## The biaxial strain in the (0001) plane at which GaIn3Se2S2 (P3m1) reaches a set band gap

Runs with PBE+D3(BJ) in Quantum ESPRESSO are used to find the biaxial strain in the (0001) plane at which GaIn3Se2S2 (P3m1) reaches a band gap of 0.712 eV. A deviation of up to 0.020 eV is accepted. Calculations are available only at -1.5, 0, +1.5 and +3 %.

At +1.5 %, the first run gives 0.344 eV. This is below the target. A second point is needed to see the trend. At 0 % the value is 0.489 eV. The straight line through the last two points gives -2.3 %. The nearest possible setting is -1.5 %. There the value is 0.710 eV. The target of 0.712 eV is reached within the tolerance. The search ends after three runs.